Looking through crystals of two elements for a crystal of the right minimum direct gap

The task is to pick, from 14 crystals of two elements, a crystal whose minimum direct gap is 0.8 eV, within 0.2 eV. The minimum direct gap is computed with PBE+D3 in CP2K 2026.2, one candidate after another.

For each candidate we already have the formation energy from earlier calculations:

| candidate | formation energy (eV/atom) |
|---|---|
| SiS2 (C2) | −0.56 |
| Sb2S3 (C2/m) | −0.26 |
| SrF2 (fluorite) | −3.96 |
| SnO2 (I-42d) | −1.19 |
| CsCl (zinc blende) | −2.03 |
| GaN (NiAs type) | 0.02 |
| CdI2 (R-3m) | −0.84 |
| PbO (Pbcm) | −1.10 |
| InP (wurtzite) | −0.25 |
| GaN (zinc blende) | −0.57 |
| SrO (P6_3/mmc) | −2.72 |
| SnO (P4/nmm) | −1.22 |
| GeS2 (P4_2/nmc) | −0.38 |
| NaCl (rock salt) | −1.99 |

Earlier results show that, for crystals of two elements, those with a higher formation energy mostly have a smaller minimum direct gap. The choice of candidates follows this.

I started with InP, whose minimum direct gap comes out as 0.5 eV.

Too low, so the next choice is GeS2, whose formation energy is lower at −0.38 eV/atom. The result is 1.1 eV.

This is too high. Going to a higher formation energy leads to Sb2S3, at −0.26 eV/atom, which gives 0.8 eV.

That is within tolerance, so this crystal is the answer to the search.